### Tuning the volume per atom of NiPdSiGe (Pmn2_1) through the biaxial strain in the (001) plane

At which biaxial strain in the (001) plane does NiPdSiGe (Pmn2_1) attain a volume per atom of 14.245 Å³ within 0.020 Å³? I address this question with PET-OMAD-S in UPET 0.3.1. For this question I was limited to 0, +1.5, +3 and +4.5 %.

At 0 %, the first calculation yields 13.904 Å³.

At this point my result was too low. It is known that stretching a crystal usually gives it more volume, so the next setting I chose was +3 %, and it yielded 14.239 Å³.

This is close enough to 14.245 Å³ to meet the tolerance, and I stopped there.